Our goal is to find, among 13 crystals of space group Imm2 that contain arsenic, a crystal with a minimum direct gap of 0.808 eV, to within 0.070 eV. The minimum direct gap is calculated with r2SCAN in VASP, one candidate at a time. We don't have to calculate the mean atomic mass. It is already known for all candidates:

| candidate | mean atomic mass (u) |
|---|---|
| Ga2BAs2P | 55.18 |
| B3SbAs2 | 50.67 |
| In3As2P | 87.55 |
| Al2BAsP2 | 33.61 |
| Al3In2As4P | 64.12 |
| As3N5 | 36.85 |
| Ga3As2P | 65.00 |
| GaIn2SbAs2 | 95.16 |
| In2BAsP2 | 62.89 |
| Al3As2P | 43.63 |
| AlIn2As3 | 80.23 |
| Al3AsP2 | 36.30 |
| B3As2P | 35.54 |

Earlier results give a useful rule for crystals of space group Imm2 that contain arsenic: where the mean atomic mass is higher, the minimum direct gap is mostly smaller. We let this guide the choice. First up is Al3AsP2, with a minimum direct gap of 1.922 eV. The result exceeds the target, so a higher mean atomic mass is needed. Ga3As2P has 65.00 u and gives 1.363 eV. From the last two results, a straight line says we need a mean atomic mass of roughly 93.49 u. Among the remaining crystals, GaIn2SbAs2 is nearest with 95.16 u. Its result is 0.156 eV. The linear estimate from the last two results is a mean atomic mass of about 78.87 u. We take AlIn2As3 (80.23 u), the closest one left, and get 0.810 eV. This is the crystal we were looking for, so the search ends here.